Using MACE with MACE-MPA-0, I determine which of 11 tin-doped crystals has a substitution energy of 1.280 eV, to within 0.200 eV, by calculating one candidate after another.

From earlier calculations I already have the distance to the site's neighbours for every candidate:

```
candidate    crystal structure                             defect  mean distance to neighbours (Å)
AlAgO2                P6_3/mmc         Sn-doped, cell of 32 atoms                           2.0721
Al3Ga3As4P2               P3m1         Sn-doped, cell of 36 atoms                           2.5922
Li3TlTe3                 Pm-3m         Sn-doped, cell of 56 atoms                           2.9596
Zr4Ni2N                  Fd-3m         Sn-doped, cell of 28 atoms                           2.6983
AlGa3P4                  P-43m         Sn-doped, cell of 32 atoms                           2.5446
Na3SbSeS3                  R3m         Sn-doped, cell of 32 atoms                           2.4617
BN                 zinc blende         Sn-doped, cell of 54 atoms                           1.8778
BiSbTe2S                     –  Sn-doped, sheet, cell of 20 atoms                           2.9340
AlGaAg2O4                P-3m1         Sn-doped, cell of 32 atoms                           2.0769
CaAl2              cubic Laves         Sn-doped, cell of 24 atoms                           2.9304
TiNbAl6                 P4/mmm         Sn-doped, cell of 32 atoms                           2.8589
```

For tin-doped crystals, earlier results show the distance to the site's neighbours and the substitution energy mostly moving in opposite directions: a larger distance to the site's neighbours, a lower substitution energy. I choose the candidates with this in mind.

1. My first calculation is for Sn-doped BiSbTe2S. It gives 0.064 eV.
2. The value is below the target. I move to Sn-doped Zr4Ni2N, whose distance to the site's neighbours is smaller (2.6983 Å), and obtain −0.368 eV.
3. The result for Sn-doped Zr4Ni2N moved away from the target, against the rule of thumb. The distance to the site's neighbours is clearly not all that counts. I continue the search. Since the result falls short of the target, I choose Sn-doped AlGa3P4, with a smaller distance to the site's neighbours of 2.5446 Å. It yields 1.044 eV.
4. A straight line through the last two results puts the target at a distance to the site's neighbours of about 2.5189 Å. Among the remaining candidates, Sn-doped Na3SbSeS3 comes nearest (2.4617 Å). It gives −0.246 eV.
5. With Sn-doped Na3SbSeS3, the value moved away from the target. This shows that the distance to the site's neighbours is not the only thing that counts. I continue. Since the result falls short of the target, I choose Sn-doped AlGaAg2O4, with a smaller distance to the site's neighbours of 2.0769 Å. It yields 1.178 eV.

The result is close enough to 1.280 eV, so this crystal is my answer.